### Selection by defect formation energy among titanium vacancies in crystals that contain nitrogen

From a set of 13 titanium vacancies in crystals that contain nitrogen, a crystal with a defect formation energy of 8.28 eV, within 0.20 eV, is to be found by successive PBEsol calculations with Quantum ESPRESSO.

The following table lists the candidates together with their maximum shift of a host atom, taken from earlier calculations.

\begin{tabular}{lrrr}
\hline
candidate & crystal structure & defect & max. shift of a host atom (Å) \\
\hline
Ti2N & I4\_1/amd & Ti vacancy, cell of 29 atoms & 0.118 \\
Ti6CN5 & P2/m & Ti vacancy (site 3 of 4), cell of 23 atoms & 0.084 \\
Ti5C2N3 & C2/m & Ti vacancy (site 1 of 3), cell of 29 atoms & 0.087 \\
Ti4C3N & Pm-3m & Ti vacancy (next to 6 C), cell of 31 atoms & 0.036 \\
Zr2HfTiN4 & R3m & Ti vacancy, cell of 31 atoms & 0.103 \\
Ti4CN3 & P4/mmm & Ti vacancy (next to 4 C and 2 N), cell of 31 atoms & 0.108 \\
Ti2W3CN4 & P3m1 & Ti vacancy (site 1 of 2), cell of 39 atoms & 0.222 \\
ZrTi2N3 & I4/mmm & Ti vacancy, cell of 29 atoms & 0.151 \\
Ti2CN & R-3m & Ti vacancy (next to 6 C), cell of 31 atoms & 0.062 \\
Ti2Nb2CN3 & Cmmm & Ti vacancy, cell of 31 atoms & 0.136 \\
ZrTiCN & R3m & Ti vacancy, cell of 27 atoms & 0.140 \\
HfTi3N4 & R-3m & Ti vacancy (site 1 of 2), cell of 31 atoms & 0.078 \\
ZrTiNbN3 & Imm2 & Ti vacancy, cell of 29 atoms & 0.133 \\
\hline
\end{tabular}

Candidates are selected on the basis that, for titanium vacancies in crystals that contain nitrogen, earlier results mostly link a larger maximum shift of a host atom with a lower defect formation energy.

Calculation of the first candidate, the Ti vacancy in ZrTi2N3, gives 3.13 eV.

A smaller maximum shift of a host atom is sought next because the value is too low, and the Ti vacancy in Ti4C3N, with a maximum shift of a host atom of 0.036 Å, gives 8.38 eV.

The target of 8.28 eV is thus met by this crystal, and no further candidates were examined.